**Finding the biaxial strain in the (001) plane that gives Ta3Nb2C5 (C2/m) a wanted in-plane stress**

The task in this entry is to find the biaxial strain in the (001) plane at which the in-plane stress of Ta3Nb2C5 (C2/m) comes to -17.5 GPa, with a tolerance of 2.0 GPa. I use PBE in VASP 6.6.1. For this question I am restricted to runs at -2.4, -1.2, +1.2 and +2.4 %.

A first calculation at +2.4 % yields 14.8 GPa. So far the result is too high. It is known that more stretching needs more tensile stress. This points me to +1.2 %, and that run gives 7.8 GPa. The linear estimate through the last two points is -3.1 %. Taking the nearest available setting, -2.4 %, I obtain -18.2 GPa. With this value inside the tolerance, the search is complete after three runs.